Here the aim is to find, among 11 crystals of space group I-4 that contain selenium, one with a bulk modulus of 15.4 GPa, within 2.0 GPa. The calculations use PBEsol in GPAW and cover one candidate at a time. The table below lists the mean nearest-neighbour distance of each candidate. These values come from earlier calculations.

```
candidate,mean nearest-neighbour distance (Å)
LiGa2AgSe4,2.4627
Ga2CuAgSe4,2.4353
HgAl2Se4,2.4446
ZrSnSe4,2.5373
NaGa2AgSe4,2.4946
CdCuAgSiSe4,2.3992
CaGa2Se4,2.4933
Al2CuAuSe4,2.4291
CaAl2Se4,2.4729
NaAl2AgSe4,2.4762
Al4SeC2S,2.0815
```

Earlier work on crystals of space group I-4 that contain selenium gives a rule. A larger mean nearest-neighbour distance mostly means a lower bulk modulus. The search follows this rule.

Al4SeC2S is the first candidate. Its bulk modulus is 111.4 GPa. The result is too high. The next candidate is ZrSnSe4, with a larger mean nearest-neighbour distance of 2.5373 Å. It gives 14.1 GPa. So this crystal meets the target of 15.4 GPa. The search stops.